**Finding a crystal with a given minimum direct gap among crystals of four elements**

In this example we search among 14 crystals of four elements. The goal is a minimum direct gap of 7.0 eV, within 0.1 eV. We run PBEsol calculations in VASP 6.6.1, one candidate after another. Earlier calculations give the formation energy of each candidate. The table below lists these values.

| candidate | formation energy (eV/atom) |
|---|---|
| AlGaCu2Te4 (Pc) | -0.26 |
| MgPb4SeS4 (Cm) | -0.69 |
| KYTi2O6 (I-42m) | -3.10 |
| Cs2LiVO4 (Cmc2_1) | -2.33 |
| CsRbZrF6 (P-3m1) | -3.43 |
| Ge4Te2SeS (Cm) | -0.15 |
| RbMgBO3 (P6_3/mmc) | -2.36 |
| La2MgTiO6 (P2_1/c) | -3.40 |
| Al3Ga2As2P3 (R3m) | -0.45 |
| Sr2CaTi3O9 (P4/mmm) | -3.26 |
| ZnAlPS (R3m) | -0.70 |
| LiCd5O3F5 (R3m) | -1.72 |
| TaNb2VO10 (Amm2) | -2.61 |
| Sc2AlIn3N6 (Amm2) | -0.73 |

Earlier results for crystals of four elements show a trend. Those with a higher formation energy mostly have a smaller minimum direct gap. We use this to guide our choice.

Let us begin with ZnAlPS. Its minimum direct gap is 2.0 eV. The value lies below the target. The next candidate should have a lower formation energy. CsRbZrF6 has -3.43 eV/atom, and it gives 7.0 eV. This is the crystal we were looking for. The search stops here.